We search 10 crystals that contain aluminium for an effective hole mass of 0.29 mₑ, allowing 0.04 mₑ. One candidate at a time is calculated with PBEsol in VASP 6.6.1. Earlier calculations give the band gap of each candidate:

```json
[
  {"candidate": "Na3LiAl4O8", "structure": "C2", "band gap (eV)": 3.81},
  {"candidate": "Al2Ga2B3As7", "structure": "I-4m2", "band gap (eV)": 0.56},
  {"candidate": "LaScAl2O6", "structure": "Imm2", "band gap (eV)": 3.70},
  {"candidate": "NaAlCd2Te4", "structure": "I-42m", "band gap (eV)": 1.15},
  {"candidate": "AlBiS3", "structure": "P2_1/m", "band gap (eV)": 1.38},
  {"candidate": "Al2In2As3P", "structure": "Fmm2", "band gap (eV)": 0.85},
  {"candidate": "Al6InSb5As2", "structure": "Imm2", "band gap (eV)": 0.69},
  {"candidate": "AlGa3P4", "structure": "Amm2", "band gap (eV)": 1.44},
  {"candidate": "AlGa3Ag4Te8", "structure": "C2", "band gap (eV)": 0.42},
  {"candidate": "Al2GaInSe6", "structure": "Pm", "band gap (eV)": 0.76}
]
```

For crystals that contain aluminium, earlier results link band gap and effective hole mass: where the band gap is larger, the effective hole mass is mostly larger. This trend guides the choice. We start with Al2In2As3P and obtain 0.14 mₑ. Below the target: the next choice is NaAlCd2Te4, with a larger band gap of 1.15 eV, giving 0.29 mₑ. That meets the tolerance. The search ends here after two runs.